## Screening the minimum direct gap of crystals of two elements

The search covers 11 crystals of two elements, looking for a minimum direct gap of 2.260 eV with a tolerance of 0.080 eV. Each candidate is calculated separately with HSE06@PBE in GPAW. Structural relaxation preceded these calculations and used LDA.

The table gives the known mean atomic mass of every candidate.

```
candidate    structure  mean atomic mass (u)
K2Se3           Cmc2_1                 63.02
RuGe             P2_13                 86.85
SiO2            P3_121                 20.03
SiGe              R-3m                 50.36
Ag2O             Pn-3m                 77.25
HfS2          P4_2/nmc                 80.87
CdS             P6_3mc                 72.23
Na2O             Pn-3m                 20.66
WO3             P4/nmm                 57.96
PbSe         rock salt                143.09
AlSb       zinc blende                 74.37
```

Among crystals of two elements, a higher mean atomic mass mostly goes with a smaller minimum direct gap, according to earlier results. The search uses this trend to pick the next candidate.

The first candidate is PbSe, with a minimum direct gap of 0.428 eV.

This is too low, so a crystal with a lower mean atomic mass is next: RuGe, with 86.85 u. It gives 0.314 eV.

With RuGe, the result moved the wrong way, a sign that the mean atomic mass does not determine everything. The search proceeds nonetheless. The next candidate, WO3, has a lower mean atomic mass of 57.96 u, chosen because the last result was too low. Its result is 2.235 eV.

With this result the crystal sought is found, and no further candidates are examined.